This search looks for a crystal with a volume per atom of 10.275 Å³, within 0.200 Å³, among 14 crystals of space group Pmmm. The volume per atom is calculated with PBE in VASP, one candidate at a time.

The following table lists the mean atomic mass of the candidates, which is already known.

| candidate | mean atomic mass (u) |
|---|---|
| TaBi2SbO8 | 70.72 |
| TiTa2NbO8 | 52.56 |
| Mn2AuPd | 103.32 |
| TaNbRu2 | 119.00 |
| CdCoO2 | 50.84 |
| AlCuRuW | 93.86 |
| MnNi3 | 57.75 |
| Ni3Pt3Si2 | 102.19 |
| W3SeO12 | 51.40 |
| Ti4Al7Pt | 47.95 |
| HfGeO4 | 52.52 |
| ZnFeO2 | 38.31 |
| ZnTlCuSb2 | 115.37 |
| SrHfTiPbO6 | 61.72 |

Among crystals of space group Pmmm, a higher mean atomic mass mostly goes with a larger volume per atom. The search uses this to choose the next candidate.

The search starts with Ti4Al7Pt. The result is 15.793 Å³. The value exceeds the target. A crystal with a lower mean atomic mass is chosen next: ZnFeO2, at 38.31 u. It gives 10.173 Å³. This is the crystal the search was looking for. It was found after two runs.